Calculations with r2SCAN in VASP were used to determine the biaxial strain in the (001) plane at which the mean nearest-neighbour distance of Mg3Hf2O7 (Cmc2_1) reaches 2.022 Å, within 0.003 Å. No settings other than 0, +1.5, +3 and +4.5 % were considered in the calculations.

First, a run at 0 % is performed, giving 2.014 Å. The next run used +3 %, which gave 2.044 Å. This setting was chosen on the side indicated by physics, since stretching a crystal usually moves its atoms apart and the preceding value was too low. A linear estimate through the last two results gives about +0.8 %. The closest available setting, +1.5 %, is used next and yields 2.028 Å. The closest result, 2.028 Å, was obtained with +1.5 %, but it lies outside the tolerance, as does the result for the other neighbouring setting. Of the two settings, 0 % and +1.5 %, neither reaches 2.022 Å, which lies between their results. Linear interpolation gives about +0.9 %.